We search 8 crystals of space group P-4m2 for one with a mean nearest-neighbour distance of 1.9676 Å, within 0.0400 Å, and calculate the mean nearest-neighbour distance with PET-OMat-S in UPET for one candidate at a time. The following table gives the known mean atomic mass for each candidate.

| candidate | mean atomic mass (u) |
|---|---|
| CdCo3O4 | 44.15 |
| TiTaAl3Co3 | 60.82 |
| Zn6SeS5 | 52.63 |
| FeNi3PtIr3 | 125.46 |
| ZnSnP2 | 61.51 |
| SiC3 | 16.03 |
| Y2MnCoPb2 | 117.68 |
| HgPbTe2 | 165.75 |

Earlier results for crystals of space group P-4m2 show that those with a higher mean atomic mass mostly have a larger mean nearest-neighbour distance, and this guides the choice.

For HgPbTe2, the first candidate, we get 2.9762 Å. Too high. We therefore turn to Zn6SeS5, whose mean atomic mass is lower at 52.63 u, and obtain 2.3728 Å. The last value lies above the target, so the next candidate needs a lower mean atomic mass. We choose SiC3 (16.03 u), which gives 1.6992 Å. A linear estimate from the last two results suggests a mean atomic mass of roughly 30.61 u. The closest remaining candidate is CdCo3O4, with 44.15 u, whose calculation yielded 2.0303 Å. This report ends the search with no match. The results and the search rule narrow the mean atomic mass of the wanted crystal to a range from 16.03 u to 44.15 u. The candidates we have not yet tried all lie outside that range. Of the results we have, CdCo3O4's 2.0303 Å comes closest.